The question here is at which strain along [100] under uniaxial stress the volume per atom of GaAlP2 (P-4m2) reaches 20.15 Å³, to within 0.01 Å³. We answer it with LDA calculations in GPAW. The runs are restricted to -1.5, -0.75, 0, +0.75 and +1.5 %. No other settings can be used.

A first calculation at -1.5 % yields 19.93 Å³. As stretching a crystal usually gives it more volume, and the result so far is too low, 0 % is tried next. It yields 20.09 Å³.

A straight line through the last two runs reaches the target at about +0.56 %. The nearest available setting is +0.75 %, which gives 20.15 Å³. That is within the tolerance, and the search is complete.